At what pressure does the lattice parameter a of HfTiV4H8 (I-4) come to 5.2367 Å, within 0.0070 Å? I answered this with PBE calculations in VASP 6.6.1. For this part of the report, the only settings that could be modelled were 0, 4, 8 and 16 GPa.

The first run, at 0 GPa, gives 5.3169 Å.

It is known that pressure usually shortens the lattice parameters. As the result up to this point was too high, this pointed towards 8 GPa, which gave 5.2411 Å.

Since this is within the tolerance, the search stopped at this point, having taken two runs.